Tuning the mean nearest-neighbour distance of MgTe (wurtzite) by biaxial strain in the (11-20) plane

The question is at which biaxial strain in the (11-20) plane the mean nearest-neighbour distance of MgTe (wurtzite) comes to 2.8023 Å to within 0.0020 Å. It is answered by calculations with PBE in GPAW. No setting other than -2, -1, 0, +1 and +2 % can be used in the runs.

The first run is made at 0 % and gives 2.8159 Å. The current result is too high. It is known that stretching a crystal usually moves its atoms apart, so the search moves to -2 %, where the value is 2.7930 Å. On a linear estimate the target lies at about -1.2 %. Of the settings available, -1 % is nearest. It gives 2.8036 Å. This meets the target of 2.8023 Å within the tolerance, and the search stops here.

All calculations performed are summarised in the following table, in chronological order.

| strain (%) | mean nearest-neighbour distance (Å) |
|---|---|
| 0 | 2.8159 |
| -2 | 2.7930 |
| -1 | 2.8036 |